Among 12 crystals that contain sulfur, the aim was to find one with a band gap of 3.9 eV, within 0.2 eV. Each candidate was calculated separately with r2SCAN0 in VASP. The atomic positions and cell shapes came from an earlier relaxation with r2SCAN. The table below gives the mean atomic mass of every candidate, which was known before the search.

| candidate | mean atomic mass (u) |
|---|---|
| CsGaS2 (C2/c) | 66.7 |
| CdS (zinc blende) | 72.2 |
| CsRbGa2S4 (C2) | 60.8 |
| HfCu2HgSeS3 (Cm) | 85.2 |
| NaTlS2 (R-3m) | 72.9 |
| Cu2HgSnSeS3 (Cm) | 77.7 |
| K2MnS2 (Ibam) | 39.5 |
| RbGaS2 (C2/c) | 54.8 |
| Cd4Te2SeS (P-42m) | 102.0 |
| Hg5TeS4 (I-4m2) | 125.9 |
| InS (Pnnm) | 73.4 |
| TiCu2HgS4 (I-42m) | 63.0 |

Earlier results showed a trend for crystals that contain sulfur: those with a higher mean atomic mass mostly had a smaller band gap. This guided which candidate was tried.

1. The first calculation was for Cu2HgSnSeS3, and the result was 1.4 eV.
2. Since the result was below the target, I moved to a lower mean atomic mass and took K2MnS2 (39.5 u). This gave 4.0 eV.

This matched the target of 3.9 eV, and the search was stopped.